This search covers 9 crystals of space group Immm that contain chlorine. The aim is a band gap of 5.536 eV, within 0.100 eV, calculated with PBEsol in Quantum ESPRESSO, one crystal after another. Known beforehand for all candidates, the mean atomic mass is:

```json
[
  {"candidate": "Cs3BrCl2", "mean atomic mass (u)": 92},
  {"candidate": "K5NaMnCl8", "mean atomic mass (u)": 37},
  {"candidate": "Li3BrCl2", "mean atomic mass (u)": 29},
  {"candidate": "K3Na2Cl5", "mean atomic mass (u)": 34},
  {"candidate": "K4NaCl5", "mean atomic mass (u)": 36},
  {"candidate": "Li2AgCl3", "mean atomic mass (u)": 38},
  {"candidate": "Li5BrCl4", "mean atomic mass (u)": 26},
  {"candidate": "K5Br2Cl3", "mean atomic mass (u)": 46},
  {"candidate": "Na3BrCl2", "mean atomic mass (u)": 37}
]
```

Among crystals of space group Immm that contain chlorine, a higher mean atomic mass mostly goes with a smaller band gap, according to earlier results. The search uses this to pick candidates. We begin the search at Li3BrCl2, which yields 5.386 eV. That is too low, so we move to a crystal with a lower mean atomic mass: Li5BrCl4, at 26 u. It gives 5.503 eV. The result meets the target of 5.536 eV, so this crystal is the answer.